Target: an effective hole mass of 1.031 mₑ for MgAlGaO4 (R3m), within 0.005 mₑ, set by biaxial strain in the (11-20) plane. Runs use PBEsol in VASP 6.6.1. Settings other than -1.2, 0, +1.2 and +2.4 % are not available.

Starting at +2.4 % gives 1.464 mₑ. The first run used an extreme setting and gave a value that is too high, which leaves settings on one side only. The next is 0 %, giving 1.042 mₑ.

Right direction, too short a step. The next run, further on at -1.2 %, gives 1.030 mₑ. At -1.2 %, 1.030 mₑ meets the target of 1.031 mₑ, after three runs. Between the runs, interpolation gives 1.031 mₑ at about -1.10 %.